### Which of the crystals that contain iodine has the wanted formation energy

Target: a formation energy of -1.98 eV/atom, within 0.06 eV/atom, among 10 crystals that contain iodine. Candidates are computed in turn with PBEsol+D3(BJ) in GPAW.

Earlier calculations give the mean nearest-neighbour distance of each candidate:

| candidate | mean nearest-neighbour distance (Å) |
|---|---|
| Cu2PI (P3m1) | 2.2799 |
| Cu3IO (Pm-3m) | 2.2290 |
| CsICl2 (R-3m) | 2.7728 |
| K4IBrCl2 (P2/m) | 3.1183 |
| CsBa2PI2 (P-6m2) | 3.3880 |
| Hg2PI (P3m1) | 2.5811 |
| Mg2PI (R3m) | 2.5222 |
| LiICl2 (R-3m) | 2.3492 |
| SrPbAsI (Pmm2) | 2.9003 |
| NaICl2 (R-3m) | 2.6920 |

Since a larger mean nearest-neighbour distance has mostly meant a lower formation energy for crystals that contain iodine in earlier results, the next candidate is picked by its mean nearest-neighbour distance.

1. Hg2PI comes first. Its formation energy is -0.12 eV/atom.
2. The result is too high. Next comes K4IBrCl2, whose mean nearest-neighbour distance is larger (3.1183 Å). It gives -2.01 eV/atom.

This crystal is the one the search was looking for.